Using PBEsol in VASP, the minimum direct gap is calculated for one candidate after another, in order to find which of 11 sheets that contain aluminium reaches 1.65 eV within 0.05 eV.

Earlier calculations provide the mean nearest-neighbour distance for every candidate, as shown below.

| candidate | mean nearest-neighbour distance (Å) |
|---|---|
| AlGaIn4S6 | 2.403 |
| ScAlCl6 | 2.346 |
| ZnAl2Se4 | 2.395 |
| ZnAl2S4 | 2.257 |
| Al4Se3S | 2.398 |
| AlBP2 | 1.963 |
| Al2PBr | 2.466 |
| AlGaO3 | 1.822 |
| AlGaIn4Te6 | 2.695 |
| AlSbTe3 | 2.860 |
| AlSbTe2Se | 2.812 |

Among sheets that contain aluminium, the minimum direct gap has in earlier results mostly fallen as the mean nearest-neighbour distance rises, and the search is guided accordingly.

For AlGaO3, the first candidate, the calculation gives 2.25 eV. As the value exceeds the target, the next candidate should have a larger mean nearest-neighbour distance. This is AlBP2, at 1.963 Å, which gives 1.77 eV. Since the value is too high, a candidate with a larger mean nearest-neighbour distance is chosen, namely ZnAl2S4 (2.257 Å). The calculation gives 1.66 eV. This crystal therefore satisfies the condition, and the search ends after three runs.